Finding the share of Cd replaced by Zn at which BaCd (CsCl type) reaches a target mean nearest-neighbour distance

For BaCd (CsCl type), which share of Cd replaced by Zn brings the mean nearest-neighbour distance to 3.5311 Å, within 0.0080 Å? We calculate it with LDA, using Quantum ESPRESSO 7.5. Any run has to use one of 0, 33.3, 66.7 and 100 %. Settings in between are not available.

The first run, at 33.3 %, gives 3.4726 Å. This is below the target, and one run is not enough to know which way to move. At 100 % the result is 3.3809 Å. That made it worse. Going the other way, to 0 %, gives 3.5314 Å. This is close enough to 3.5311 Å, within the tolerance. The search ends after three runs.